## Matching a wanted minimum direct gap among crystals that contain fluorine

Using PBE in VASP, we calculate the minimum direct gap of 12 crystals that contain fluorine one by one until one reaches 1.655 eV within 0.200 eV.

Earlier calculations give the following formation energy for the candidates:

```
candidate   structure  formation energy (eV/atom)
Ca3ZnF8          Cmmm                       -3.47
LiHF2            R-3m                       -2.33
SrCdF4         P4/mmm                       -3.04
TiTl2F6         P-3m1                       -2.78
PbBPF10         P-62m                       -2.65
LiInF4           R-3m                       -2.56
CuBiF4           R-3m                       -1.79
RbKCd2F6        Fm-3m                       -2.43
RbHg2BO3F2        R32                       -1.53
CsAgF2         P4/mmm                       -1.64
ScF3             R-3c                       -3.97
BaSrF4         P4/mmm                       -3.89
```

Earlier results for crystals that contain fluorine show that those with a higher formation energy mostly have a smaller minimum direct gap. This guides the choice.

1. The first candidate is ScF3, with a minimum direct gap of 6.098 eV.
2. This is too high, so next is a crystal with a higher formation energy: LiHF2, with -2.33 eV/atom. It gives 8.270 eV.
3. The result for LiHF2 runs against the rule of thumb, showing that formation energy is not the only factor. We continue. Since the value is too high, we pick RbHg2BO3F2, whose formation energy is higher at -1.53 eV/atom. The result is 1.704 eV.

The target of 1.655 eV is met, and the search ends with this crystal.